This search covers 8 crystals of three elements. The target is an elastic constant C11 of 115.60 GPa, within 7.00 GPa, calculated with PET-MAD-S 1.6 in UPET 0.3.1 for one candidate at a time. From earlier calculations, the candidates have the following values of mean nearest-neighbour distance.

```
candidate         mean nearest-neighbour distance (Å)
SrSiN2 (P4/nmm)                                1.9770
Y4As2Te3 (P-43m)                               2.9317
Na3LiI4 (R-3m)                                 3.1393
GaIn5P6 (P3m1)                                 2.5044
SrCa2F6 (I4/mmm)                               2.3926
Hg2AsI (R3m)                                   2.6890
Cs2SnF6 (Fm-3m)                                2.2601
Ni2NF (P-4m2)                                  1.8702
```

The choice is guided by earlier results for crystals of three elements: in these, a larger mean nearest-neighbour distance mostly accompanies a lower elastic constant C11.

First, Y4As2Te3 is calculated, giving 39.88 GPa. Since the result is too low, GaIn5P6 is chosen next for its smaller mean nearest-neighbour distance of 2.5044 Å. The result is 111.94 GPa. This lies within the tolerance of the target, and the crystal is the one looked for. The search ends after two runs.